The target is a density of 4.222 g/cm³ for Si2GeSn (P3m1), within 0.006 g/cm³. The corresponding biaxial strain in the (0001) plane is located by a sequence of PET-OMat-S calculations in UPET. The available runs are restricted to -4.5, -3, -1.5 and 0 %, and no intermediate settings can be computed.

The search begins at 0 %, where the value is 4.204 g/cm³.

The current value is too low. It is known that stretching a crystal usually lowers its density. The search therefore moves to -1.5 %, which yields 4.226 g/cm³. The result is within the tolerance, so the search is complete after two runs.